This search goes through 8 films that contain iron, calculating one net spin moment per atom at a time with PBEsol in GPAW, until one comes within 0.02 μB of 1.74 μB. Earlier calculations give the density of states near the Fermi level for every candidate, as shown in the following table.

```
candidate	crystal structure	film	DOS within 0.2 eV of the Fermi level (states/eV per atom)
FeCu(110)	P4/mmm	7.0 Å	0.85
Hf2Fe3Co5(110)	–	10 Å, Hf at the surface	0.68
Fe4Co(110)	I4/m	8.9 Å	0.83
Fe3Ni2Pt(100)	Cmmm	5.4 Å	1.00
FeNiB2(010)	Pmc2_1	3.9 Å	0.53
In2Fe3Rh5(110)	–	10 Å, In at the surface	0.72
FeCo2Si(110)	Heusler	3.9 Å	0.81
Fe2Co2NiPt(010)	Amm2	5.5 Å	1.14
```

We can narrow the search with a trend seen in earlier results for films that contain iron: those with a higher density of states near the Fermi level mostly also have a larger net spin moment per atom.

The search starts with Hf2Fe3Co5(110), which gives 1.31 μB.

Since the result is below the target, we look for a higher density of states near the Fermi level. FeCo2Si(110), at 0.81 states/eV per atom, gives 1.24 μB.

For FeCo2Si(110), the value moved away from the target, contrary to the rule of thumb. This shows that the density of states near the Fermi level does not decide everything, and we continue. Since the result is below the target, we look for a higher density of states near the Fermi level. Fe3Ni2Pt(100), at 1.00 states/eV per atom, gives 1.74 μB.

With a result this close to 1.74 μB, this crystal is the answer, found after three runs.